# Search for a target bulk modulus among crystals of two elements

Calculations with PET-OMat-S in UPET 0.3.1 are used to find which of 10 crystals of two elements has a bulk modulus of 70 GPa to within 5 GPa, treating one candidate at a time. The volume per atom of each candidate is known from earlier calculations and is listed below.

```
candidate   structure  volume per atom (Å³)
Si3Ge            P3m1                21.147
Co5Pd            Amm2                11.676
Ni5Pd            C2/m                11.633
Fe7Ni            Pmmm                11.513
CoCu2            C2/m                11.489
SiGe             Pmma                21.945
Co2Cu            C2/m                11.169
Th3Na      Cu3Au type                32.069
SiGe               R3                21.944
MoB4             Immm                 8.559
```

In earlier results for crystals of two elements, the volumes per atom and bulk moduli mostly move in opposite directions: a larger volume per atom goes with a lower bulk modulus. The search draws on this. For Si3Ge, the first candidate, the result is 77 GPa. As the value is too high, a candidate with a larger volume per atom is selected, namely SiGe (R3), with 21.944 Å³. Its result is 72 GPa. The calculation for SiGe (R3) gives 72 GPa, which meets the target of 70 GPa. In total, two runs were required.